Which of 11 crystals that contain lutetium has a formation energy of −2.913 eV/atom, within 0.100 eV/atom? Calculations in VASP with PBE answer this, one candidate after another. The volume per atom of every candidate is known from earlier calculations. It is shown below.

\begin{tabular}{lrr}
\hline
candidate & structure & volume per atom (Å³) \\
\hline
LuInSn & Imma & 26.15 \\
Lu2Zr3Al3 & Amm2 & 21.93 \\
LuGaFe2 & Pnma & 16.45 \\
LuTaSi2O8 & I-4 & 9.94 \\
LuMnCoO4 & R3m & 12.15 \\
LuScNi12P7 & P-6 & 12.06 \\
Lu3TaO7 & Cmcm & 12.62 \\
Lu3Mn2C6 & P6\_3/m & 12.18 \\
LaLuTi2O6 & P4/mmm & 11.92 \\
CaLu2In7Ni2 & R-3m & 22.98 \\
Lu2Ga8Pd & P4/mmm & 18.63 \\
\hline
\end{tabular}

Within crystals that contain lutetium, crystals with a larger volume per atom mostly show a higher formation energy. This comes from earlier results. It guides which candidate we try.

The first crystal tried is LuInSn. The result is −0.186 eV/atom. Since the result is too high, the next candidate has a smaller volume per atom. It is LuGaFe2, whose volume per atom is 16.45 Å³. The calculation gives −0.145 eV/atom. LuGaFe2 did not bring the value closer to the target. The rule of thumb fails in this case. So the volume per atom does not settle everything. We go on with the search. Since the result is too high, the next candidate has a smaller volume per atom. It is LuTaSi2O8, whose volume per atom is 9.94 Å³. The calculation gives −2.929 eV/atom. This value is close enough to −2.913 eV/atom. The search is complete after three runs.